**Isotropic strain and the band gap of InP (zinc blende)**

The goal is the isotropic strain at which InP (zinc blende) has a band gap of 0.97 eV, to within 0.04 eV. Runs use LDA in the unnamed plane-wave code. Only the settings -3, -2.5, -1.5, -1, -0.5, 0, +0.5, +1, +1.5, +2, +2.5 and +3 % are available for runs.

A first run at 0 % yields 0.58 eV.

This falls short of the target. A run at +2 % is needed to see which way to go, and it yields 0.25 eV.

The last two runs, joined by a straight line, point to about −2.36 %. The closest setting we can use is −2.5 %, giving 0.98 eV.

With 0.98 eV at −2.5 %, the target of 0.97 eV is reached after three runs.